### Setting biaxial strain in the (110) plane to reach a chosen density in TiNbN2 (P4/mmm)

The aim is to find the biaxial strain in the (110) plane at which TiNbN2 (P4/mmm) attains a density of 6.81 g/cm³ (tolerance 0.01 g/cm³). Calculations with r2SCAN in GPAW are used to answer this. Results can be obtained at 0, +0.8, +1.6 and +2.4 %. Intermediate or additional settings are not available.

The first run, at 0 %, gives 6.90 g/cm³. At this stage the result is too high. It is known that stretching a crystal usually lowers its density. The search therefore moves to +0.8 %, where the value is 6.81 g/cm³. The target is thereby reached within the tolerance, which ends the search after a total of two runs.